Which of 12 films that contain gallium has an ionisation energy of 5.64 eV, within 0.08 eV? To find out, we calculate the ionisation energy with PBE+D3(BJ) in CP2K 2026.2, one candidate at a time.

Earlier calculations already give the mean nearest-neighbour distance of each candidate, as listed below.

| candidate | crystal structure | film | mean nearest-neighbour distance (Å) |
|---|---|---|---|
| Ga5P3N2(110) | – | 10 Å, N at the surface | 2.1444 |
| AlGaInSb3(11-20) | P3m1 | 6.6 Å | 2.7040 |
| LiGaO2(110) | P4/mmm | 8.5 Å | 1.9662 |
| AlGaO3(0001) | R-3 | 8.8 Å | 1.8700 |
| AlGa2In3As3P3(10-10) | P31m | 12.3 Å | 2.4505 |
| GaAlSb2(11-20) | R3m | 8.8 Å | 2.6643 |
| CsGaS2(100) | C2/c | 10.7 Å | 2.5821 |
| GaP(110) | – | 10 Å, P at the surface | 2.3432 |
| Ga2SiGeO7(010) | Cm | 8.1 Å | 1.7502 |
| Al2GaAs2P(010) | Imm2 | 6.0 Å | 2.4054 |
| Ga2Se3(010) | Cc | 5.8 Å | 2.3772 |
| AlGaBiAs(11-20) | R3m | 8.6 Å | 2.5415 |

The choice is guided by a pattern seen earlier in films that contain gallium. Those whose mean nearest-neighbour distance is larger mostly have a lower ionisation energy.

First up is AlGaBiAs(11-20), and its ionisation energy is 4.51 eV. The result is below the target, so we turn to a crystal with a smaller mean nearest-neighbour distance, namely Ga5P3N2(110) (2.1444 Å), which gives 4.88 eV. The value lies below the target. A crystal with a smaller mean nearest-neighbour distance should help, so AlGaO3(0001) (1.8700 Å) is next, giving 6.61 eV. Drawing a straight line through the last two points suggests a mean nearest-neighbour distance of roughly 2.0239 Å. The nearest remaining candidate is LiGaO2(110) (1.9662 Å), which gives 5.74 eV. Here the search runs out of options. The results and the rule behind the search agree that the mean nearest-neighbour distance should lie between 1.9662 Å and 2.1444 Å, and no candidate we have not yet tried comes within those bounds. For comparison, LiGaO2(110) got closest, at 5.74 eV.